For HfTiN2 (P4/nmm), the share of N replaced by C is to be found at which the lattice parameter c equals 8.8069 Å within 0.0002 Å. Runs are made with r2SCAN in VASP. Calculations are available only at the settings 0, 6.25, 12.5 and 25 %.

The search is begun at 6.25 %, where 8.8066 Å is found. Too low a value is obtained, and with one run alone the direction cannot be judged. A second run at 25 % gives 8.8152 Å. Between 6.25 % and 25 % the target must be crossed, so 12.5 % is taken next, with the result 8.8070 Å. The result agrees with the target, 8.8069 Å, to within the tolerance. The search is therefore stopped. Interpolating between the runs, a value of exactly 8.8069 Å is expected at about 10.94 %.